The task is to find, among 8 crystals of space group I-4m2 that contain phosphorus, a crystal whose band gap is 0.93 eV to within 0.04 eV. The band gap is computed with WC in FLEUR MaX-R8.1, one crystal after another. Keep in mind that the geometries come from a PBE relaxation carried out beforehand.

For each candidate we already have the mean atomic mass, which is shown here.

```
candidate,mean atomic mass (u)
Al3AsP2,36.30
Ga2TlP3,72.79
Ga3AsP2,57.67
In3Sb2P,103.16
Al2TlP3,58.54
In3AsP2,80.22
In2TlP3,87.82
InP,72.90
```

Previous results for crystals of space group I-4m2 that contain phosphorus indicate that the band gap is mostly smaller when the mean atomic mass is higher. That helps us choose among the candidates. The first candidate is In3Sb2P, and its band gap comes out as 0.00 eV. As the value falls short of the target, the next candidate is chosen with a lower mean atomic mass. This is Ga2TlP3 (72.79 u), which yields 0.23 eV. With the value too low, the next choice is Al3AsP2, which has a lower mean atomic mass of 36.30 u and gives 1.39 eV. Fitting a straight line to the last two results points to a mean atomic mass of about 50.77 u. The nearest candidate left is Ga3AsP2 with 57.67 u, and we find 0.93 eV. So this is the crystal we were looking for.